Which of 13 crystals of space group Imm2 has a shear modulus of 37 GPa, within 1 GPa? We answer this by calculating the shear modulus with PBEsol in the unnamed code, one candidate after the other. Earlier calculations have already provided the mean nearest-neighbour distance of these candidates. They are listed here.

```
candidate    mean nearest-neighbour distance (Å)
In5As4P                                     2.60
Cd4HgTe5                                    2.81
Mg4CdSe4S                                   2.54
Ga3SbAsP                                    2.46
Ga2InSb3                                    2.67
AlIn2Sb3                                    2.72
MgCdHg3Te5                                  2.81
BaSrCa2Sb2O                                 2.77
Al3SbAsP                                    2.47
SiGe3Sn2                                    2.48
MgBe4Se4S                                   2.23
Sr2Ca2Bi2O                                  2.77
In3SbAsP                                    2.64
```

Among crystals of space group Imm2, a larger mean nearest-neighbour distance has mostly gone with a lower shear modulus in earlier results, and the search uses this to choose the next candidate. For the first candidate, AlIn2Sb3, the calculation gives 23 GPa. The target lies above this result, so the search continues with Ga3SbAsP, which has a smaller mean nearest-neighbour distance of 2.46 Å. It yields 40 GPa. Fitting a straight line to the last two results places the target at a mean nearest-neighbour distance of about 2.51 Å. SiGe3Sn2, at 2.48 Å, is the closest of those left, and its result is 37 GPa. This crystal therefore meets the target of 37 GPa, and the search is complete after three runs.